# The band gap across crystals that contain gallium: locating a target value

For 14 crystals that contain gallium, the band gap is computed candidate by candidate with PBEsol in VASP until one reaches 0.804 eV within 0.060 eV. The mean atomic mass of each candidate is known beforehand and listed below.

```
candidate   structure  mean atomic mass (u)
AlGa4P4N          R3m                  44.4
Li2AlGaC2       P-4m2                  22.4
AlGa4As3P2        R3m                  59.3
Al2Ga3N5        I-4m2                  33.3
Al2GaInNi4       Pmmm                  59.2
GaIn5As3N3         Cm                  75.9
Ga3AlN4         Pm-3m                  36.5
Al5GaP6          P31m                  32.5
GaIn2S3         P-3m1                  65.9
TaGaCu4O8       I-4m2                  45.2
GaSb2As3         Imm2                  89.7
Ga5In2P7          R3m                  56.8
Al2GaP3            Cm                  36.1
TiGaCu2       Heusler                  61.2
```

Previous results for crystals that contain gallium establish a tendency for the band gap to be smaller where the mean atomic mass is higher. The search makes use of this.

Starting with GaIn2S3, the band gap is 0.000 eV.

The last value lies below the target. Moving to a lower mean atomic mass, TaGaCu4O8 (45.2 u) is calculated, and 0.000 eV is obtained.

The result is too low. Next is a crystal with a lower mean atomic mass: Li2AlGaC2, with 22.4 u. It gives 0.835 eV.

This crystal is therefore identified as the one sought, and no further candidates are examined.